**Finding the pressure that gives BiFeO3 (R3c) a chosen band gap**

Suppose we need the band gap of BiFeO3 (R3c) to be 0.571 eV, within 0.020 eV. We find the pressure that achieves this by calculating with PBEsol in VASP 6.6.1 at one setting after another. The available settings are 0, 2.5, 5, 7.5 and 10 GPa. Any answer therefore has to be one of these values.

Our first calculation is at 5 GPa. The result is 0.655 eV. The value is too high so far. Since one result says nothing about the direction, we try a second setting, 2.5 GPa, and obtain 0.743 eV. A straight line through the last two runs reaches the target at about 7.4 GPa. The nearest available setting is 7.5 GPa, which gives 0.565 eV. That is close enough to the target of 0.571 eV, and no further runs were needed. In total the search took three runs.